At what biaxial strain in the (0001) plane does the density of TaWTe2Se2 (P3m1) reach 8.701 g/cm³, to within 0.030 g/cm³? This question is addressed here by calculations with rev-vdW-DF2 in VASP. The set of settings at which calculations were possible is limited to 0, +1, +2 and +3 %.

At +2 %, the initial run yields 8.782 g/cm³.

The value obtained so far is too high. Since stretching a crystal usually lowers its density, the next run uses +3 %, which gives 8.650 g/cm³.

No setting satisfies the requirement. The target, 8.701 g/cm³, falls between the results obtained with the neighbouring settings +2 % and +3 %, and neither is within the tolerance. Setting +3 % comes nearest, with 8.650 g/cm³. Interpolating linearly between the two gives approximately +2.6 %.